Target: a density of states near the Fermi level of 0.100 states/eV per atom for Si5GeC4 (Cm), within 0.004 states/eV per atom. Setting varied: share of C replaced by N. Method: PBEsol in VASP. Values are available at 0, 8.33, 12.5 and 25 %. Other settings have no entries.

The search begins at 12.5 %, with a result of 0.142 states/eV per atom.

This is too high. One run does not show which way to go, so a second run is made at 8.33 %. It gives 0.130 states/eV per atom.

Moving further in the same direction, we run at 0 %. This gives 0.102 states/eV per atom.

This is close enough to 0.100 states/eV per atom. The search is complete.